The question is at which number of layers the band gap of As2Se3 (C2/m) reaches 0.64 eV, within 0.01 eV, and rev-vdW-DF2 calculations in CP2K 2026.2 are used to find it. The geometries used here come from an earlier relaxation with PBE+D3(BJ). The calculations can only be done at 1, 2, 3 and 4 layers, not at values in between.

The search begins at 2 layers, which gives 0.78 eV. That is too high, and since a single run does not show which way to go, a second run was made at 4 layers, giving 0.64 eV. That is within the tolerance of the target, so the search stops here.